## CuPt3 (Pmmm): finding the pressure that gives the wanted lattice parameter b

At what pressure does the lattice parameter b of CuPt3 (Pmmm) reach 3.862 Å, within 0.003 Å? We answer this with PBE calculations in VASP. Pick from 0, 2.5, 5, 7.5 and 10 GPa. Those are the only settings we can run.

At 0 GPa, the first run gives 3.916 Å. The last value was too high. Since pressure usually shortens the lattice parameters, the right move is toward 5 GPa. The result there is 3.879 Å.

A straight line through the last two points meets the target at roughly 7.3 GPa. So we try 7.5 GPa next. The result is 3.862 Å. That is within the tolerance, so the search stops here.

For reference, the table collects every run described so far. They appear in the order they were made.

| pressure (GPa) | b (Å) |
|---|---|
| 0 | 3.916 |
| 5 | 3.879 |
| 7.5 | 3.862 |